At which thickness of a film with (010) faces does the mean nearest-neighbour distance of HfTi3N2 (Amm2) reach 2.0527 Å, within 0.0010 Å? I answer this question with calculations using r2SCAN in VASP. The available data are limited to the settings 3.5, 6.9, 10.4 and 13.9 Å.

The first run, at 10.4 Å, gives 2.0770 Å. As the value is too high and its dependence on the setting is not yet known, I made a second run at 13.9 Å. It gives 2.0820 Å. That step moved the value away from the target. The next run was therefore on the other side, at 6.9 Å, and gives 2.0632 Å. The direction was right, the distance too small. Going on to 3.5 Å, I find 2.0531 Å. The result falls within the tolerance, and four runs were enough to reach it.